The objective was a mean nearest-neighbour distance of 3.067 Å (tolerance 0.001 Å) for Rb3Au3Sb2 (R-3m), adjusted through the share of Rb replaced by K. Runs were done in UPET with PET-MAD-S 1.6. Only the settings 0, 33.3, 66.7 and 100 % were available for runs.

A first calculation at 33.3 % returned 3.063 Å. The result fell short of the target, and a single run did not show which way to go. A second run at 0 % gave 3.067 Å. The result met the target of 3.067 Å within the tolerance, so no further runs were made.